The question is at which pressure the mean nearest-neighbour distance of TiH2 (fluorite) reaches 1.8863 Å, to within 0.0010 Å. Calculations with the unnamed plane-wave code at the PBEsol level are used to answer it. Calculations are, however, available only at 0, 2, 4 and 6 GPa, so the answer must be drawn from these settings alone.

A first calculation at 4 GPa produces 1.8792 Å.

Because pressure usually brings the atoms closer together, a value that is too low indicates which side of the range to explore. The next run, at 0 GPa, yields 1.8949 Å.

A straight line through the last two runs reaches the target at about 2.2 GPa. The nearest available setting is 2 GPa, which gives 1.8868 Å.

This falls within the tolerance, and the search concludes after three runs.